### Which of the crystals that contain magnesium has the wanted minimum direct gap

This entry searches 12 crystals that contain magnesium for a minimum direct gap of 4.1 eV, within 0.1 eV. Each candidate is calculated in turn with PBE in VASP.

Below is the mean nearest-neighbour distance for every candidate. These values were calculated earlier.

```json
[
  {"candidate": "MgZnIn4O8", "structure": "F-43m", "mean nearest-neighbour distance (Å)": 2.0975},
  {"candidate": "Mg5Zn2O7", "structure": "C2/m", "mean nearest-neighbour distance (Å)": 2.1246},
  {"candidate": "MgZnSe2", "structure": "Cmmm", "mean nearest-neighbour distance (Å)": 2.5107},
  {"candidate": "MgHgTe2", "structure": "P6_3mc", "mean nearest-neighbour distance (Å)": 2.8375},
  {"candidate": "SrMg2As2", "structure": "P-3m1", "mean nearest-neighbour distance (Å)": 2.7989},
  {"candidate": "MgCdPb2O6", "structure": "R3", "mean nearest-neighbour distance (Å)": 2.1587},
  {"candidate": "Mg3Cd5SeS7", "structure": "R3m", "mean nearest-neighbour distance (Å)": 2.5196},
  {"candidate": "Mg3Zn5Te8", "structure": "Pm", "mean nearest-neighbour distance (Å)": 2.6964},
  {"candidate": "MgZn5Cd2Te8", "structure": "P3m1", "mean nearest-neighbour distance (Å)": 2.7146},
  {"candidate": "MgZrO3", "structure": "C2/m", "mean nearest-neighbour distance (Å)": 1.9792},
  {"candidate": "Mg3ZnO4", "structure": "P3m1", "mean nearest-neighbour distance (Å)": 1.9925},
  {"candidate": "Mg2PBr", "structure": "P3m1", "mean nearest-neighbour distance (Å)": 2.5846}
]
```

Within crystals that contain magnesium, the minimum direct gap is mostly smaller where the mean nearest-neighbour distance is larger. Earlier results show this trend. It guides which candidate comes next. MgCdPb2O6 is calculated first. It gives 0.3 eV. Below the target. The search turns to MgZrO3, whose mean nearest-neighbour distance is 1.9792 Å, a smaller value. Its result is 4.1 eV. That is close enough to 4.1 eV. This crystal is the one looked for.